# Candidates among crystals that contain germanium with a prescribed effective hole mass

To find a crystal with an effective hole mass of 1.765 mₑ (tolerance 0.080 mₑ) among 12 crystals that contain germanium, we calculated candidates individually with PBEsol in SIESTA 5.4.2.

Earlier calculations provide the minimum direct gap for every candidate, as given below.

\begin{tabular}{lrr}
\hline
candidate & structure & minimum direct gap (eV) \\
\hline
Ge4SnTe2Se3 & R3m & 0.389 \\
Cs4GePb3Br12 & Im-3m & 1.176 \\
Si2GeSnS8 & P2 & 1.865 \\
Ge4SnTe5 & Cm & 0.379 \\
Li2CdGeTe4 & I-42m & 0.702 \\
Ge3Te2S & Cm & 0.450 \\
Hf2GeSnO8 & Cmm2 & 2.137 \\
Al4GeSb2Se & I-42m & 0.717 \\
Si3GeO8 & C2 & 4.672 \\
Ge4PbTe2Se3 & R3m & 0.414 \\
In2Ge2O7 & Fd-3m & 1.338 \\
ZrSi2GeO8 & Pm & 1.377 \\
\hline
\end{tabular}

Earlier results for crystals that contain germanium show that those with a larger minimum direct gap mostly have a larger effective hole mass, and this trend guided the choice of candidates.

1. With Si3GeO8 as the first candidate, the effective hole mass is 2.342 mₑ.
2. With the value above the target, we turned to Hf2GeSnO8, whose minimum direct gap is smaller at 2.137 eV, giving 1.776 mₑ.

No other candidates were needed, because this crystal meets the target of 1.765 mₑ within the tolerance.